Which of 13 cadmium-doped crystals has a change in volume per atom of 0.67 %, within 0.08 %? The change in volume per atom is calculated with PET-OMat-S in UPET, one candidate at a time. Earlier calculations give the distance to the site's neighbours for every candidate, as listed below.

| candidate | crystal structure | defect | mean distance to neighbours (Å) |
|---|---|---|---|
| NaCuSe | Cmme | Cd-doped, +0.8% biaxial strain in the (110) plane, cell of 24 atoms | 2.9757 |
| Ti3Au | Pm-3n | Cd-doped, cell of 64 atoms | 2.8997 |
| Cu8Ag3AuSn4 | Cm | Cd-doped, cell of 32 atoms | 2.8963 |
| Li2Mg2BiAs | P-4m2 | Cd-doped, cell of 24 atoms | 3.0870 |
| In | I4/mmm | Cd-doped, cell of 27 atoms | 3.3688 |
| ZnCu2GeS4 | I-42m | Cd-doped, cell of 40 atoms | 2.5482 |
| Al2Ga3SbAs4 | R3m | Cd-doped, cell of 30 atoms | 2.6338 |
| In2SbP | P3m1 | Cd-doped, cell of 36 atoms | 2.7315 |
| Mg2ZnAg | Heusler | Cd-doped, cell of 32 atoms | 2.9358 |
| Zr3Ag | P4/mmm | Cd-doped, −1% biaxial strain in the (001) plane, cell of 32 atoms | 3.1148 |
| KLiSe | P4/nmm | Cd-doped, cell of 48 atoms | 2.7200 |
| Zn2SeS | P3m1 | Cd-doped, cell of 36 atoms | 2.5900 |
| AlFeCo2 | Heusler | Cd-doped, cell of 32 atoms | 2.5606 |

For cadmium-doped crystals, previous results suggest a simple guide: where the distance to the site's neighbours is larger, the change in volume per atom is mostly smaller. The candidates are picked with this in mind.

For Cd-doped Zn2SeS, the first candidate, the calculated change in volume per atom is 1.41 %. That is too high, so the next candidate has a larger distance to the site's neighbours: Cd-doped Cu8Ag3AuSn4, with 2.8963 Å. It gives 0.97 %. A linear estimate from the last two results places the target near a distance to the site's neighbours of 3.1051 Å. The closest remaining candidate is Cd-doped Zr3Ag, at 3.1148 Å. It gives 0.14 %. A linear estimate through the last two results gives a distance to the site's neighbours of about 2.9753 Å. Next is Cd-doped NaCuSe, with 2.9757 Å, the closest among the remaining candidates. The result is 2.51 %. Joining the last two results by a straight line, the target falls at a distance to the site's neighbours of roughly 3.0837 Å. Among those left, Cd-doped Li2Mg2BiAs with 3.0870 Å is nearest, and its result is 0.68 %. This crystal is the one that was looked for, so the search ends here.